For LiGe2N3 (Cmc2_1), the aim is a mean nearest-neighbour distance of 1.876 Å, within 0.003 Å, and the quantity to be varied is the share of Li replaced by Na. The calculations were carried out at the PBEsol level in VASP 6.6.1. Calculations are, however, available only at 0, 25, 50, 75 and 100 %, so the answer must be drawn from these settings alone.

The first run, at 50 %, gives 1.884 Å. This is too high, and a single run does not show in which direction to proceed, so a second run is made at 100 %. It gives 1.915 Å. The direction was wrong. A run at 25 %, on the opposite side, gives 1.875 Å. The target of 1.876 Å is thereby met to within the tolerance, and the search stops here.

For reference, every run is gathered in the following table, arranged in the order in which it was made.

```
share replaced (%),mean nearest-neighbour distance (Å)
50,1.884
100,1.915
25,1.875
```